# How we set the volume per atom of Hf3Ti2Ga3 (P6_3/mcm) by changing the biaxial strain in the (0001) plane

We wanted to find the biaxial strain in the (0001) plane at which Hf3Ti2Ga3 (P6_3/mcm) had a volume per atom of 18.701 Å³, give or take 0.040 Å³. For that we ran PET-OMat-S in UPET. Only the settings -1.6, -0.8, 0, +0.8 and +1.6 % are admissible for the calculations.

We started at +0.8 % and got 18.522 Å³.

At this point the value was too low. We knew that stretching a crystal usually gives it more volume, so we moved to +1.6 %, which gave 18.723 Å³.

That was within the tolerance, so we stopped there.

Interpolated between the runs, the exact value of 18.701 Å³ sat at about +1.512 %.